The task is to find, among 15 crystals that contain manganese, a crystal whose shear modulus is 52 GPa, with a tolerance of 3 GPa. Each candidate is calculated in turn using r2SCAN in the unnamed code.

The table below lists the volume per atom of each candidate, taken from earlier calculations.

\begin{tabular}{lrr}
\hline
candidate & structure & volume per atom (Å³) \\
\hline
MnCo2Si & Heusler & 10.9 \\
SrMnTeO6 & P312 & 13.4 \\
SrMnWO6 & P312 & 13.3 \\
MnZnF6 & Fm-3m & 13.7 \\
MnFeNi6 & Fm-3m & 11.0 \\
SrMnSO6 & P312 & 11.7 \\
Mn4GeTe5 & R-3m & 25.6 \\
MnPdSb & half-Heusler & 19.9 \\
La2MnNiO6 & R-3 & 11.5 \\
MnGaInTe4 & I-4 & 33.4 \\
MnCoRhGe & F-43m & 12.8 \\
SrMnSeO6 & P312 & 12.5 \\
CaMnF6 & Fm-3m & 16.6 \\
MnAlNiRh & Pmmm & 12.9 \\
RbMnF3 & cubic perovskite & 15.1 \\
\hline
\end{tabular}

For crystals that contain manganese, previous results indicate that the shear modulus is mostly lower where the volume per atom is larger. The search makes use of this when choosing the next crystal.

1. The search begins with MnAlNiRh, for which the calculation gives 86 GPa.
2. As the result lies above the target, the next choice is MnPdSb, with a larger volume per atom of 19.9 Å³. It gives 30 GPa.
3. The last two results, taken on a straight line, point to a volume per atom of about 17.1 Å³. We therefore take CaMnF6, whose volume per atom of 16.6 Å³ is nearest, and obtain 26 GPa.
4. Contrary to the rule of thumb, CaMnF6 takes us further from the target. Clearly volume per atom is not the only factor, and we continue. Since the value falls short of the target, the next candidate should have a smaller volume per atom. This is SrMnWO6, at 13.3 Å³, which yields 50 GPa.

Since this agrees with 52 GPa, the crystal sought has been found, after four runs.